To find which of 8 crystals of space group P4/nmm that contain oxygen has a formation energy of −1.2477 eV/atom within 0.0400 eV/atom, calculations with vdW-DF-cx in SIESTA 5.4.2 were carried out candidate by candidate.

The candidates are listed below together with their volume per atom, as determined in earlier calculations.

<table>
<tr><th>candidate</th><th>volume per atom (Å³)</th></tr>
<tr><td>MgPbO2</td><td>18.063</td></tr>
<tr><td>ZnGeO2</td><td>12.897</td></tr>
<tr><td>SnO</td><td>17.943</td></tr>
<tr><td>LiTlSO</td><td>16.406</td></tr>
<tr><td>LiLaSO</td><td>17.414</td></tr>
<tr><td>GeSnO2</td><td>16.053</td></tr>
<tr><td>CuGeO2</td><td>12.908</td></tr>
<tr><td>LiBiSO</td><td>16.663</td></tr>
</table>

For crystals of space group P4/nmm that contain oxygen, earlier results indicate that the formation energy is mostly lower where the volume per atom is larger. This was taken into account when the candidates were chosen.

1. First, MgPbO2 was calculated, yielding a formation energy of −1.7854 eV/atom.
2. Too low a result led to the choice of a crystal with a smaller volume per atom, namely LiTlSO (16.406 Å³), which yielded −0.7320 eV/atom.
3. A straight line through the last two results places the target at a volume per atom of about 17.217 Å³. Of the remaining candidates, LiLaSO comes nearest (17.414 Å³), and it gave −2.6793 eV/atom.
4. The two most recent results, joined by a straight line, point to a volume per atom of roughly 16.673 Å³. LiBiSO, with 16.663 Å³, is the nearest remaining candidate, and its calculation gave −1.2594 eV/atom.

Since the result corresponds to the target of −1.2477 eV/atom, this crystal was taken as the one sought.